The aim is the pressure at which the volume per atom of ZrCdAu6Se6 (R3) comes to 20.6 Å³, within 0.2 Å³. The runs use PBEsol in VASP. Calculations are available only at 0, 2, 4 and 6 GPa.

Run one, at 0 GPa: 24.2 Å³. So far the result is too high. Because pressure lowers the volume per atom, the search moves to 4 GPa. The result there is 20.7 Å³. That result meets the target of 20.6 Å³ within the tolerance. The search stops after two runs.